We want to find the pressure at which ZnTe (wurtzite) has an entropy at 298 K of 39.9 J/(K·mol of atoms), to within 0.1 J/(K·mol of atoms), using PBEsol calculations in VASP. Calculations are available only at the following settings: 0, 1.5, 3 and 4.5 GPa.

A first calculation at 1.5 GPa yields 40.6 J/(K·mol of atoms). The value is too high, and the direction to move is not yet known, so a second run follows at 4.5 GPa. It yields 39.9 J/(K·mol of atoms). That is close enough to the target of 39.9 J/(K·mol of atoms), and the search stops.